The aim is to find the strain along [0001] under uniaxial stress at which the volume per atom of MgGeN2 (R-3m) equals 9.594 Å³, within a tolerance of 0.009 Å³. The calculations use PBEsol in GPAW. The set of settings at which calculations were possible is limited to -0.8, 0, +0.8 and +1.6 %.

Calculated at 0 %, the value is 9.472 Å³. The search has so far produced a value that is too low. As stretching a crystal usually gives it more volume, the next run is made at +0.8 %, which returns 9.533 Å³. On a linear estimate from the last two points, the target should be reached at roughly +1.60 %. At +1.6 %, the nearest setting available, the calculation gives 9.595 Å³. This meets the target: at +1.6 %, the value is 9.595 Å³.

The following table gathers the runs described in this section, listed in the order in which they were performed.

| strain (%) | volume per atom (Å³) |
|---|---|
| 0 | 9.472 |
| 0.8 | 9.533 |
| 1.6 | 9.595 |